Here is how I searched 9 crystals of space group P-4m2 for a maximum zone-centre phonon frequency without LO shift of 181.51 cm⁻¹, to within 10.00 cm⁻¹. Each candidate was calculated separately with PET-MAD-S 1.6 in UPET 0.3.1. I already had the mean nearest-neighbour distance of every candidate from previous calculations, listed below.

```
candidate   mean nearest-neighbour distance (Å)
ZnCdTe2                                  2.7049
In4Sb3P                                  2.7411
Mg2SeS                                   2.4941
ZnSnSe2                                  2.5896
ZnCdO2                                   2.0324
Pb3C                                     2.5644
Y2CuAuSb4                                2.9419
CdZnS2                                   2.3974
ZrTiPd2Sn2                               2.7069
```

Earlier results for crystals of space group P-4m2 show that those with a larger mean nearest-neighbour distance mostly have a lower maximum zone-centre phonon frequency without LO shift, so I used that to guide my choice. I began with ZnCdO2 and found a maximum zone-centre phonon frequency without LO shift of 503.11 cm⁻¹. That was too high. I tried ZnCdTe2 next, with a mean nearest-neighbour distance of 2.7049 Å, which is larger, and found 171.78 cm⁻¹. So this one fits, and I did not need to look further.